This search covers 9 crystals of space group I4mm and looks for a bulk modulus of 91 GPa within 5 GPa, using MACE-MPA-0+D3(BJ) as implemented in MACE 0.3.16 for one candidate after another. The following table collects the volume per atom of the candidates from earlier calculations.

```
candidate     volume per atom (Å³)
Na2InAgO2                   16.739
Sr3HfSnO7                   14.537
ScBiTeO2                    17.924
Y2BiSb3Br2O8                16.221
Y2Sc4InN7                   12.462
ScBiSeO2                    16.450
Sc3AlGaN5                   10.461
BaLaGaO4                    14.235
YSc7In4N12                  12.007
```

For crystals of space group I4mm, earlier results show a bulk modulus that is mostly lower where the volume per atom is larger. We let this guide which candidate to try.

Our first calculation is for Sr3HfSnO7: 138 GPa. Above target, so we go to ScBiSeO2, whose volume per atom is larger at 16.450 Å³. Result: 73 GPa. A straight line through the last two results puts the target at a volume per atom of about 15.920 Å³. Of the candidates left, Y2BiSb3Br2O8 comes nearest (16.221 Å³), and it gives 90 GPa. The result lies within the tolerance, so this crystal is the one we wanted.